The biaxial strain in the (100) plane at which the mean nearest-neighbour distance of WMoTe2S2 (Cm) attains 2.5204 Å, to within 0.0005 Å, is to be determined. For this purpose, calculations are carried out with rev-vdW-DF2 using CP2K. The settings open to calculation are restricted to -0.75, 0, +0.75 and +1.5 %.

At 0 %, the first run yields 2.5173 Å. The value obtained so far is too low. Since stretching a crystal usually moves its atoms apart, the next run is made at +0.75 %, which gives 2.5206 Å. The target of 2.5204 Å is reached at +0.75 %, where 2.5206 Å is found, and the search is concluded after two runs. Interpolation between the runs places the exact value of 2.5204 Å at about +0.705 %.